## Strain along [1-100] under uniaxial stress needed for a given minimum direct gap in TaCuN2 (R-3m)

Calculations with PBE, run in VASP 6.6.1, were used to find the strain along [1-100] under uniaxial stress that brings the minimum direct gap of TaCuN2 (R-3m) to 0.708 eV, allowing a deviation of 0.007 eV. Calculations for this entry are available only at -3, -2, -1 and 0 %.

At 0 %, the starting point, the calculation yields 0.844 eV. Too high at the extreme setting, so the next run moves inward. At −1 % the result is 0.797 eV.

A straight line through the last two runs reaches the target at about −2.9 %. The nearest available setting is −3 %, which gives 0.707 eV. With this the result falls inside the tolerance, so no further runs are needed.